### The volume per atom of Cu3Sn (P6_3/mmc) as a function of the strain along [1-100] under uniaxial stress

Which strain along [1-100] under uniaxial stress brings the volume per atom of Cu3Sn (P6_3/mmc) to 14.63 Å³, within 0.01 Å³, was established by successive MACE-MPA-0 calculations with MACE 0.3.16. Calculations are available only at -1.5, 0, +1.5 and +3 %, so the search is confined to these settings.

The search begins at 0 %, where the value is 14.50 Å³. It is known that stretching a crystal usually gives it more volume. As the result so far was too low, the search continued with +1.5 %, yielding 14.57 Å³.

Drawing a straight line through the last two points suggests a setting of about +2.8 %. The calculation at +3 %, the nearest possible value, gives 14.64 Å³. That result falls within the tolerance, which brought the search to an end.

The runs described above are listed in the following table in the order in which they were carried out.

```
strain (%)	volume per atom (Å³)
0	14.50
1.5	14.57
3	14.64
```